The question is which of 13 crystals that contain oxygen has a minimum direct gap of 3.0 eV, within 0.2 eV. We calculate the minimum direct gap with revPBE+D3(BJ) in Quantum ESPRESSO, one candidate at a time. The crystal structures were relaxed beforehand with PBE, a different method from the one used for these values.

Below is the mean atomic mass of each candidate, which is available before any of the new calculations.

```
candidate   structure  mean atomic mass (u)
KBe2BO3F2         R32                    17
MgGeO3            R-3                    29
MgZnO2           Cmmm                    30
CaGa2Si2O8      P-3c1                    28
CuBiSeO        P4/nmm                    92
K4I2O          I4/mmm                    61
CsBe2BO3F2        R32                    28
MgSb2O6      P4_2/mnm                    40
SiO2            I-42d                    20
MgSnO3            R-3                    38
AlInCdO4          R3m                    45
MgSiO3            R-3                    20
K2MgPbO4        F-43m                    47
```

For crystals that contain oxygen, previous results suggest that the mean atomic mass and the minimum direct gap tend to move in opposite directions: a higher mean atomic mass mostly means a smaller minimum direct gap. The search makes use of this. Our first calculation was for MgGeO3. Its minimum direct gap is 3.9 eV. Too high. We therefore moved to a higher mean atomic mass and took MgSnO3, with 38 u. It yields 2.9 eV. This is within the tolerance, so this crystal is the one sought.